# Screening crystals of space group I-4m2 for a target band gap

Task: find which of 12 crystals of space group I-4m2 has a band gap of 3.280 eV, within 0.100 eV. Band gap is calculated one candidate at a time with B3LYP in VASP 6.6.1. The calculations used structures previously relaxed with PBE. Each candidate's mean atomic mass is known in advance:

```
candidate  mean atomic mass (u)
Mg3Te2S                      60
RbKSeBr6                     76
Ti2CO2                       28
LaTi2TaO8                    45
Zn4CdS5                      53
Ga5As2P3                     59
HfTiO4                       48
Sc2GeTe4                     96
In5As2P3                     82
ZnCdTeSe                     96
Ga3Sb2P                      81
Zn4SnS5                      54
```

In earlier results for crystals of space group I-4m2, the mean atomic mass and the band gap mostly move in opposite directions. A candidate with a higher mean atomic mass is therefore expected to have a smaller band gap.

Starting with Sc2GeTe4, the calculated band gap is 1.372 eV. The result is below target. Next is Mg3Te2S, with a lower mean atomic mass of 60 u, giving 3.326 eV. With this result inside the tolerance, this crystal is the answer. The search ends.